### How the volume per atom of GaSe (R3m) depends on strain along [11-20] under uniaxial stress

For GaSe (R3m), I searched for the strain along [11-20] under uniaxial stress that gives a volume per atom of 24.48 Å³, within 0.01 Å³. The runs used PET-MAD-S 1.6+D3(BJ) in UPET. The runs are limited to -0.8, 0, +0.8 and +1.6 %.

Starting at 0 %, I got 24.38 Å³.

The current value is too low. The relevant fact here is that stretching a crystal usually gives it more volume. Following it, the next setting is +0.8 %. That run gives 24.48 Å³. That is within the tolerance, so the search stops here.